# Finding the strain along [001] under uniaxial stress that gives AgPt3 (Cu3Au type) a set density

Question: at which strain along [001] under uniaxial stress does the density of AgPt3 (Cu3Au type) reach 18.069 g/cm³, within 0.007 g/cm³? Answered with PET-OMat-S calculations in UPET 0.3.1. The available settings are -4.5, -3, -1.5 and 0 %, and no runs can be made at other values.

Run 1 at -1.5 % yields 18.047 g/cm³. The last result is too low, and stretching a crystal usually lowers its density. The next run therefore uses -3 % and gives 18.084 g/cm³. No setting meets the tolerance. The target of 18.069 g/cm³ lies between the results for -3 % and -1.5 %, two neighbouring settings, but neither is close enough. The closer one is -3 %, at 18.084 g/cm³. A straight line between the two results reaches 18.069 g/cm³ at about -2.4 %.